For SiGe (wurtzite), the aim is a band gap of 0.85 eV, within 0.02 eV. The question is what thickness of a hydrogen-capped film with (10-10) faces gets there, and PBEsol calculations in GPAW with local orbitals answer it. Before these calculations, the crystal structures had been relaxed with r2SCAN. Not every setting is open to calculation. Runs can be carried out at 6.8, 10.1, 13.5 and 16.9 Å only.

A first calculation is made at 13.5 Å. It returns 0.73 eV.
Since the result falls short and one run cannot tell the direction, another run at 16.9 Å is made. The result is 0.66 eV.
Moving that way only made things worse. On the other side, at 10.1 Å, the value is 0.86 eV.
This lands close enough to the target of 0.85 eV, and the search stops there.